Searching crystals of space group R3 for a target minimum direct gap

The task is to find which of 12 crystals of space group R3 has a minimum direct gap of 1.679 eV, within 0.100 eV. The minimum direct gap is calculated for one candidate at a time, with PBE in GPAW.

Earlier calculations give the formation energy of each candidate. The table lists them.

| candidate | formation energy (eV/atom) |
|---|---|
| Mg2ZrGeO6 | -2.5731 |
| La2LuAlO6 | -3.1651 |
| Si5GeSnC5 | 0.1167 |
| HfSi5C6 | -0.1437 |
| NaLiNbVS6 | -0.9224 |
| Sc3BiO6 | -2.9028 |
| La5YO9 | -3.3962 |
| NaLiNbSbS6 | -0.7314 |
| AlB6Sb7 | 0.3543 |
| AlGaIn2O6 | -1.9193 |
| MgCdGe2O6 | -1.7507 |
| Mg2WGeO6 | -2.1215 |

The candidates are crystals of space group R3. For such crystals of space group R3, earlier results link a higher formation energy with a smaller minimum direct gap in most cases. The choice relies on this link.

1. The search starts with Mg2ZrGeO6. The result is 3.888 eV.
2. That is too high. The next candidate has a higher formation energy. It is HfSi5C6, with a formation energy of -0.1437 eV/atom. It gives 2.084 eV.
3. The result is too high. Next comes AlB6Sb7, with a higher formation energy of 0.3543 eV/atom. Its value is 1.736 eV.

It matches the target of 1.679 eV. The search stops after three runs.